## Films with (11-20) faces screened by electron affinity

We search 16 films with (11-20) faces for a crystal whose electron affinity is 1.960 eV to within 0.100 eV. Each candidate is calculated separately with r2SCAN, using VASP 6.6.1. Earlier calculations provide the band gap of all candidates, listed here.

| candidate | crystal structure | film | band gap (eV) |
|---|---|---|---|
| SrCuAs(11-20) | P6_3/mmc | 4.2 Å | 1.09 |
| CsCd4P3(11-20) | R-3m | 8.7 Å | 0.86 |
| Li2HCl(11-20) | R-3m | 11.6 Å | 4.25 |
| GaIn2Sb2As(11-20) | P3m1 | 4.4 Å | 1.44 |
| Y2GaInN4(11-20) | R-3m | 6.7 Å | 0.97 |
| Al2InSb3(11-20) | P3m1 | 6.7 Å | 0.37 |
| In5As4P(11-20) | R3m | 6.4 Å | 0.78 |
| GeSnTeSe(11-20) | R3m | 10.5 Å | 0.68 |
| HgGeS(11-20) | P3m1 | 5.3 Å | 1.33 |
| In4CdP4Se(11-20) | R3m | 6.3 Å | 1.03 |
| CsCrS2(11-20) | R-3m | 7.3 Å | 0.54 |
| KInS2(11-20) | R-3m | 5.9 Å | 2.16 |
| Sn2TeSe(11-20) | R-3m | 4.3 Å | 1.25 |
| ZnCdSeS(11-20) | R3m | 10.0 Å | 1.97 |
| YTlS2(11-20) | R-3m | 7.9 Å | 2.17 |
| MgPbSe2(11-20) | R-3m | 8.1 Å | 2.14 |

Among films with (11-20) faces, a larger band gap has mostly gone with a smaller electron affinity in earlier results. This guides which candidate to try next.

We start with HgGeS(11-20), which gives 4.226 eV. Because the last result is too high, the next choice is Li2HCl(11-20), a crystal with a larger band gap (4.25 eV). It gives 1.401 eV. The value is too low. YTlS2(11-20), whose band gap is smaller at 2.17 eV, comes next and gives 2.790 eV. The outcome of this search is negative. Based on the results in hand and on the rule that steered the choice of candidates, we expected the right crystal to have a band gap somewhere between 2.17 eV and 4.25 eV. The remaining candidates all lie outside that range, so no further run was set up. Of the crystals computed, Li2HCl(11-20) gave the nearest value, 1.401 eV.